**Finding the share of Sc replaced by La at which ScAs (rock salt) reaches a target shear modulus**

The task is to bring the shear modulus of ScAs (rock salt) to 57.0 GPa, within 0.7 GPa, by changing the share of Sc replaced by La. Each run is a PBEsol calculation in VASP. The available settings are 0, 25, 50, 75 and 100 %. Runs at any other setting are not possible.

The first run, at 25 %, gives 49.0 GPa. We are below the target. To find the direction, we also run at 75 %. This gives 42.7 GPa. That step made things worse. We go the other way, to 0 %, which gives 56.7 GPa. This meets the target. The search is over after three runs.